We want the pressure at which GaB3As2N2 (Pmm2) has a minimum direct gap of 1.440 eV, with a tolerance of 0.030 eV. Each run is an HSEsol calculation in VASP. The structures used here are not relaxed with the same method. They were relaxed earlier with rev-vdW-DF2. For this question, the set of allowed settings is fixed: 0, 2, 4 and 8 GPa.

We start at 0 GPa. The result is 1.826 eV. The result of the first run, made at the edge of the range of settings, was above the target. This leaves settings on one side only. Of these, 2 GPa is run next, with the result 1.594 eV. A linear estimate from the last two runs puts the target near 3.3 GPa. We use the closest available setting, 4 GPa. It gives 1.440 eV. No further runs are needed, because this value is within the tolerance. In total, the search took three runs.

The following table summarizes every run above, listed in the sequence in which it was done.

| pressure (GPa) | minimum direct gap (eV) |
|---|---|
| 0 | 1.826 |
| 2 | 1.594 |
| 4 | 1.440 |